Calculations with PBE in the unnamed plane-wave code were used to find the share of Ta replaced by Nb at which TaN (WC type) has a lattice parameter a of 2.9580 Å, within 0.0006 Å. The accessible settings are restricted to 0, 33.3, 66.7 and 100 %.

The first run, at 33.3 %, gave 2.9539 Å.

Since one run alone gives no direction and the value was too low, a second run followed at 66.7 %. It yielded 2.9576 Å. This meets the tolerance. In total, the search required two runs.